The question was which strain along [001] under uniaxial stress gave TiO2 (Pbcn) a minimum direct gap of 2.53 eV, within 0.01 eV. It was answered with calculations using PW91 in FLEUR. The crystal structures had been relaxed with PBE before these calculations. The set of settings at which runs could be made was restricted to -0.8, 0, +0.8 and +1.6 %.

A first calculation was made at 0 %. The result was 2.63 eV.

The result was too high. With only one point, the direction was unknown, so +0.8 % was tried next, and it gave 2.58 eV.

From the last two runs, a linear estimate placed the target near +1.60 %. The nearest available setting, +1.6 %, gave 2.53 eV.

The tolerance was met at this point, and the search ended.